For SrTe (rock salt), the share of Te replaced by S giving a band gap of 2.15 eV (within 0.04 eV) is determined by a series of r2SCAN runs in the unnamed plane-wave code. Calculations are available for 0, 25, 50, 75 and 100 % only.

Starting at 75 %, a value of 2.64 eV is obtained. This is too high, and the direction of the required change is not known from one run, so a second run is made at 25 %. It gives 2.29 eV. From the last two runs, a straight line suggests about 5 %. The closest setting available is 0 %, which yields 2.17 eV. This result lies within the tolerance, so no further runs are made.